We search 16 elemental crystals for one with a Young's modulus of 140.45 GPa (to within 9.00 GPa), calculating candidates one by one with SevenNet-l3i5 in SevenNet. Earlier calculations provide the following volumes per atom for the candidates.

| candidate | volume per atom (Å³) |
|---|---|
| Pd (hcp) | 15.51 |
| Sb (Pm-3m) | 30.04 |
| Sn (diamond) | 36.82 |
| W (bcc) | 16.22 |
| Au (fcc) | 18.13 |
| Re (fcc) | 15.12 |
| Ca (fcc) | 42.28 |
| Cu (fcc) | 11.79 |
| Co (fcc) | 10.94 |
| Sr (fcc) | 54.79 |
| Ti (hcp) | 17.37 |
| Pt (fcc) | 15.73 |
| Mg (fcc) | 23.00 |
| Si (diamond) | 20.42 |
| Ta (bcc) | 18.33 |
| Fe (bcc) | 11.48 |

Among elemental crystals, a larger volume per atom has mostly gone with a lower Young's modulus in earlier results. We use this to pick candidates.

The first candidate is Mg, with a Young's modulus of 25.16 GPa. The value is too low, and Co, having a smaller volume per atom of 10.94 Å³, is therefore examined. It gives 156.10 GPa. Fitting a straight line to the last two results gives a volume per atom near 12.38 Å³. Running Cu, at 11.79 Å³, yields 111.18 GPa. Since the value falls short, we try Fe, whose volume per atom is smaller at 11.48 Å³. It gives 143.69 GPa. This crystal fits the search, and no further candidates need to be checked.